This entry searches for the pressure at which the maximum zone-centre phonon frequency without LO shift of SnPbTeSe (R3m) is 123.67 cm⁻¹, allowing 0.70 cm⁻¹. PBEsol calculations in VASP 6.6.1 supply the values. For reference, the settings that can be run are 0, 1, 2 and 3 GPa. Values in between cannot be computed directly.

The run at 0 GPa comes out at 122.31 cm⁻¹. The starting point was the extreme setting, and the value it produced was too low. Because no setting lies further out, the remaining candidates are all on one side. Running 1 GPa gives 125.57 cm⁻¹. The available settings do not allow a result within the tolerance of the target. The two neighbours 0 GPa and 1 GPa bracket the target of 123.67 cm⁻¹, but both miss it. The better of them is 0 GPa, with 122.31 cm⁻¹. Drawing a straight line between their results, the target is reached at about 0.4 GPa.